Choosing the biaxial strain in the (001) plane that gives CaLa2S4 (I-42d) a wanted in-plane stress

We want the biaxial strain in the (001) plane at which CaLa2S4 (I-42d) has an in-plane stress of −3.45 GPa, give or take 0.30 GPa. To find it we run PBEsol calculations with the unnamed plane-wave code. What we have to work with is a fixed set of settings, namely -2, -1, +1 and +2 %.

We start at +1 %, which gives 1.42 GPa. What we have so far is too high. Physics helps here: more stretching needs more tensile stress. Following that, the next setting is −2 %, and it gives −3.37 GPa. This lands close enough to −3.45 GPa, so we are done after two runs.